### MgSiP2 (I-42d): the share of P replaced by As that gives a chosen band gap

At which share of P replaced by As does the band gap of MgSiP2 (I-42d) come to 1.106 eV? The tolerance is 0.004 eV. Runs are done with PBEsol in the unnamed code. The available settings are 0, 25, 50, 75 and 100 %. No others can be run.

The search starts at 0 %, which gives 1.148 eV. Run one was at an extreme setting. The value was above the target. Only one direction is left to search. 50 % was tried next. Result: 1.089 eV. By a straight line through the last two results, the target lies near 36 %. 25 % is the closest setting available. It yields 1.106 eV. The value is within the tolerance. The target was 1.106 eV. Runs made: three runs.